Calculations with LDA in GPAW were made to find at which number of layers the band gap of BN (Fmm2) would come to 3.51 eV, with a tolerance of 0.05 eV. The calculations started from structures that had already been relaxed with rev-vdW-DF2. No settings other than 1, 2, 3 and 4 layers could be used for the runs.

The value obtained in the first run, at 3 layers, was 3.66 eV. As the result lay above the target and the direction was not yet known, a second run was made at 2 layers. This gave 3.95 eV. The last step had gone the wrong way, so the next run was made on the other side, at 4 layers. It gave 3.52 eV. With this value inside the tolerance, the search was complete after three runs.